The question here is at which strain along [100] under uniaxial stress the density of states near the Fermi level of MnFe3Pd2Pt2 (Pmmm) reaches 1.07 states/eV per atom, within 0.01 states/eV per atom, and calculations with PBEsol in VASP 6.6.1 are used to answer it. At our disposal are runs at the settings -2.4, -1.2, 0 and +2.4 % and at no others, and it is within this set that the answer has to be found.

At 0 %, the starting point, the result is 1.14 states/eV per atom.
The value so far lies above the target, but one run alone does not reveal the direction in which to move, so a second is made at +2.4 %, giving 1.18 states/eV per atom.
This moved away from the target, so we turn to the other side and try -1.2 %, which gives 1.11 states/eV per atom.
A linear estimate from the last two results places the target at about -3.3 %, so the next run is made at -2.4 %, the closest setting available, and gives 1.07 states/eV per atom.
That is close enough to 1.07 states/eV per atom, so no further run is needed.